**Finding the strain along [001] under uniaxial stress at which PtMo (Pmma) reaches a wanted transverse strain**

We look for the strain along [001] under uniaxial stress at which PtMo (Pmma) has a transverse strain of 0.12 % (to within 0.02 %), using PET-MAD-S 1.6 in UPET. Runs can be performed at -1, -0.5, +0.5 and +1 %, but not at any intermediate setting.

Our first run is at +1 % and gives -0.22 %.

The result so far is too low. Since a crystal that is stretched in one direction usually shrinks across it, we move to -0.5 %, which gives 0.11 %.

That result meets the target of 0.12 % within the tolerance, and we stop after two runs.